**Target minimum direct gap of ZnCd2Sn3O6 (P4mm): determination of the pressure**

Target: a minimum direct gap of 2.16 eV for ZnCd2Sn3O6 (P4mm), within 0.02 eV, set by pressure. Runs use PBE0 in VASP. The crystal structures were relaxed beforehand with rev-vdW-DF2. Settings other than 0, 2, 4 and 6 GPa are not available.

A first run at 0 GPa yields 2.41 eV. Since the first run, at an extreme setting, came out too high, only the settings on one side remain. Setting 4 GPa follows and gives 2.16 eV. This meets the target within the tolerance, and no further runs are needed.